Screening crystals of space group Pm for a target band gap

Which of 16 crystals of space group Pm has a band gap of 3.7 eV, within 0.1 eV? We calculate the band gap one candidate at a time with G0W0@PBE in VASP. The underlying crystal structures were obtained by relaxation with PBEsol.

The mean atomic mass, already known, is listed for each candidate:

| candidate | mean atomic mass (u) |
|---|---|
| HfSiGeSnO8 | 43.83 |
| ZnAl2SnN4 | 36.76 |
| HfSi2GeO8 | 36.27 |
| ZnBe2CdO4 | 32.48 |
| KNaH2O2 | 16.02 |
| Al2In2SbAsP2 | 67.78 |
| Ga3InS4 | 56.53 |
| AlGa3SbAs2P | 67.34 |
| CdGeH2O4 | 31.38 |
| Ga2In2SeS3 | 68.03 |
| Ga3AlN4 | 36.52 |
| YMgGaSnN4 | 44.71 |
| Al2GaInN4 | 36.82 |
| Al2GaBP2N2 | 28.06 |
| KLaHfTiO6 | 50.04 |
| AlGa2InAs2P2 | 61.63 |

Among crystals of space group Pm, a higher mean atomic mass has mostly gone with a smaller band gap in earlier results, and this guides the search.

The calculation begins with Al2In2SbAsP2 and yields 1.0 eV. Too low. A lower mean atomic mass is needed, so Ga3AlN4 (mean atomic mass 36.52 u) is calculated, giving 3.7 eV. This is the crystal sought, found after two runs.